Formation energy across crystals of space group C2: search for a target value

The goal is a formation energy of −0.668 eV/atom, with a tolerance of 0.030 eV/atom. We go through 11 crystals of space group C2 one at a time and calculate the formation energy with PBEsol in GPAW.

For all candidates, the mean atomic mass is available beforehand, as listed below.

```
candidate       mean atomic mass (u)
In2Cu2TeS3                     72.56
Al2In2SeS5                     52.29
Ta3Si2Ge4                      98.84
W2Mo4Si3                       92.86
Al2Ga2CdHgTe8                 109.09
TeSe5                          87.08
Zr2SiGe3                       71.40
ZnHgSnSe2S2                    86.68
Al3GaAg4Te4Se4                 88.03
BaLaBiCl8                      69.89
TaNbC2                         74.47
```

The search draws on earlier results for crystals of space group C2, which show that a higher mean atomic mass mostly comes with a higher formation energy.

1. A calculation on BaLaBiCl8 opens the search and returns −1.980 eV/atom.
2. Too low, so we turn to Al2Ga2CdHgTe8, whose mean atomic mass of 109.09 u is higher. It gives −0.336 eV/atom.
3. A straight line through the last two results puts the target at a mean atomic mass of about 101.17 u. Of the remaining candidates, Ta3Si2Ge4 comes nearest (98.84 u) and gives −0.395 eV/atom.
4. The result lies above the target. We move to a lower mean atomic mass and take W2Mo4Si3 (92.86 u), which yields 0.369 eV/atom.
5. Contrary to the rule of thumb, W2Mo4Si3 lands further from the target, which shows that the mean atomic mass is not the only factor. We continue. To bring the result down toward the target, we choose a lower mean atomic mass: Zr2SiGe3 with 71.40 u, giving −0.649 eV/atom.

This meets the target of −0.668 eV/atom, and the search stops after five runs.